**Crystals of space group Cm: screening by effective electron mass**

The aim is to find, among 12 crystals of space group Cm, one with an effective electron mass of 0.098 mₑ (tolerance 0.008 mₑ). Candidates are calculated one by one using PBE in the unnamed code.

For each candidate, the band gap is already known from earlier calculations and is given here.

```
candidate	band gap (eV)
Ga2SiGeO7	2.51
HfGe2SnO8	2.14
ScGa3In2N6	1.00
ScAl2GaIn2N6	1.45
ScAl3In2N6	1.68
Sc2Al2GaInN6	2.31
Zn4Cd2Te3S3	0.47
In2SiGeO7	2.26
Al3InSb2P2	0.84
Al2SiGeO7	3.49
YSc2In3N6	1.43
MgZn5S6	2.20
```

The choice was guided by earlier results for crystals of space group Cm: where the band gap is larger, the effective electron mass is mostly larger as well.

Al3InSb2P2 is calculated first and gives 0.261 mₑ. With the result too high, the next choice is Zn4Cd2Te3S3, which has a smaller band gap (0.47 eV). The calculation gives 0.095 mₑ. As this is close enough to the target of 0.098 mₑ, no further crystals were examined.